Screening crystals of space group P2/c by their bulk modulus

We wish to identify which of 12 crystals of space group P2/c comes within 6.00 GPa of a bulk modulus of 167.56 GPa. Each candidate is calculated separately in UPET with PET-OMAD-S.

We start from earlier calculations, which provide the volume per atom of each candidate. The following table summarizes them.

| candidate | volume per atom (Å³) |
|---|---|
| ScNbO4 | 11.512 |
| SrCaSi4 | 21.009 |
| MgWSe4 | 23.116 |
| YTaS4 | 21.053 |
| YTaO4 | 12.100 |
| TaInO4 | 12.087 |
| NbInO4 | 12.071 |
| MgWS4 | 20.041 |
| NbGaO4 | 10.606 |
| Ta2Pd5Ir5 | 14.673 |
| ZnWS4 | 20.841 |
| YTaSe4 | 24.181 |

Earlier results for crystals of space group P2/c show that those with a larger volume per atom mostly have a lower bulk modulus. We use this trend to guide our choice.

A first calculation is made for ZnWS4. The result is 23.67 GPa. We are below the target, so we look for a smaller volume per atom. The choice falls on ScNbO4, with 11.512 Å³, which gives 165.70 GPa. This is the crystal we were looking for, and the search ends here after two runs.